### Finding the biaxial strain in the (0001) plane that sets the volume per atom of Si5PbN8 (R-3m)

Goal: find the biaxial strain in the (0001) plane that gives Si5PbN8 (R-3m) a volume per atom of 9.84 Å³, to within 0.04 Å³. Each run is a PET-OMat-S calculation in UPET. The available settings are 0, +1.5, +3 and +4.5 %. No other settings can be run.

The first run, at +3 %, gives 10.09 Å³. The current value is too high, and stretching a crystal usually gives it more volume. We therefore try 0 % and get 9.62 Å³. From the last two runs, a straight line hits the target at roughly +1.4 %. At +1.5 %, the closest setting, the result is 9.85 Å³. This is within the tolerance, so the search ends.